I looked for the number of layers at which PtSeS (P3m1) has an energy above the bulk of 0.650 J/m², allowing 0.005 J/m² either way, using PBE+D3(BJ) in GPAW 26.7.0. As it stands, we can compute results at 1, 2, 3 and 4 layers and at no other settings.

A first run at 3 layers gave a value of 0.757 J/m². This value is too high. As one run does not show which way to go, I tried 1 layer next, which gave 0.653 J/m². With this result the target is met within the tolerance, after two runs.